**Search over pressure for a target Fermi velocity of TlBi (CsCl type)**

To find out which pressure brought the Fermi velocity of TlBi (CsCl type) to 11.44 ×10⁵ m/s (within 0.02 ×10⁵ m/s), I did a series of calculations in VASP 6.6.1 with r2SCAN. I was limited to runs at 0, 0.5, 1 and 1.5 GPa, so no intermediate settings were tried.

At 1.5 GPa, the first result was 11.87 ×10⁵ m/s. The result from the first run, made at an end setting, was too high. Because no setting existed past that end, the search could only continue in one direction, and 0.5 GPa gave 11.59 ×10⁵ m/s. From a linear estimate based on the last two runs, the target lay at about -0.04 GPa. I used 0 GPa, the nearest setting available, and got 11.43 ×10⁵ m/s. That matched the target of 11.44 ×10⁵ m/s within the tolerance, so I stopped.

The table below lists every run from above, in the order it was made.

```
pressure (GPa)  mean Fermi velocity (×10⁵ m/s)
1.5                                      11.87
0.5                                      11.59
0                                        11.43
```